The aim was to identify which of 13 crystals that contain chromium had a volume per atom of 14.994 Å³ within 0.500 Å³. Candidates were calculated one after the other with r2SCAN in the unnamed code. The following table contains the mean atomic mass of all candidates, which was known in advance.

\begin{tabular}{lrr}
\hline
candidate & structure & mean atomic mass (u) \\
\hline
Cr6GeSn & P-3m1 & 62.9 \\
HfCr2 & P6\_3/mmc & 94.2 \\
TaCrC2 & P4/mmm & 64.2 \\
TiCrC2 & R-3m & 31.0 \\
Ti3CrCN3 & Cm & 31.2 \\
CrTe & NiAs type & 89.8 \\
NbCr2CN2 & P3m1 & 39.5 \\
Sr2CrMoO6 & Fm-3m & 41.9 \\
TaNbCr4 & P6\_3mc & 80.3 \\
Ta4Cr3RuN4 & I4mm & 86.4 \\
Cr2GeO4F2 & Pnma & 31.0 \\
Cr2S3 & R-3 & 40.0 \\
NaCrSe2 & R-3m & 58.2 \\
\hline
\end{tabular}

Among crystals that contain chromium, a higher mean atomic mass had mostly gone with a larger volume per atom in earlier results, and this was used to select the next candidate.

First, 13.038 Å³ was obtained for Cr6GeSn. This result was too low, so a crystal with a higher mean atomic mass was taken next: TaNbCr4, with 80.3 u, gave 13.734 Å³. As the result was too low, Ta4Cr3RuN4 followed, with a higher mean atomic mass of 86.4 u. It gave 11.243 Å³. The result for Ta4Cr3RuN4 moved away from the target, contrary to the rule of thumb, so the mean atomic mass did not determine the outcome alone. The search continued. Since the value fell short of the target, the next candidate was chosen with a higher mean atomic mass. The calculation for HfCr2 (94.2 u) yielded 14.645 Å³. The result met the target of 14.994 Å³ within the tolerance, and this crystal was taken as the one sought.